The search covers 10 crystals that contain bromine. Sought: a Young's modulus of 20.7 GPa within 1.0 GPa, calculated with MACE-MPA-0+D3(BJ) in MACE, one candidate per run.

Known volume per atom per candidate, taken from previous calculations:

| candidate | volume per atom (Å³) |
|---|---|
| Cs2Pb2Br5Cl (I4/mmm) | 41.0 |
| ZrHfBr6Cl2 (P1) | 31.1 |
| K2PtI2Br2 (Cmmm) | 36.3 |
| InAgI2Br2 (P2/m) | 31.5 |
| Hf4As2BrClO4 (P1) | 15.9 |
| La2GeBr2 (R-3m) | 34.0 |
| Be4I5Br3 (P1) | 31.0 |
| CdBiBrO2 (P2_1/m) | 20.1 |
| CsBaBr2Cl (P4/mmm) | 47.0 |
| RbK5Br6 (C2/m) | 36.1 |

The choice of candidate relies on earlier results for crystals that contain bromine, in which a larger volume per atom mostly came with a lower Young's modulus.

1. Run 1: CsBaBr2Cl. Result 17.9 GPa.
2. Being below the target, this result points to a crystal with a smaller volume per atom. K2PtI2Br2, whose volume per atom is 36.3 Å³, gives 18.5 GPa.
3. Since the value is below the target, La2GeBr2 follows, with its smaller volume per atom of 34.0 Å³. It gives 24.1 GPa.
4. From a linear estimate the target lies at a volume per atom of about 35.4 Å³. RbK5Br6, with 36.1 Å³, comes nearest of those left and gives 20.9 GPa.

That matches the target within tolerance. The search ends with this crystal.